# Pressure as a means to set the mean nearest-neighbour distance of HfW3Mo2N6 (C2/m)

LDA calculations with SIESTA 5.4.2 locate the pressure giving HfW3Mo2N6 (C2/m) a mean nearest-neighbour distance of 2.148 Å (tolerance 0.001 Å). The accessible settings are restricted to 0, 2, 4 and 6 GPa.

The first run, at 2 GPa, gives 2.151 Å. With the value too high, the next step follows from physics: pressure usually brings the atoms closer together. Hence 6 GPa, giving 2.145 Å. A linear estimate from the last two runs points to about 4.0 GPa. We run the nearest setting, 4 GPa, and obtain 2.148 Å. The result lies within tolerance, so the search stops after three runs.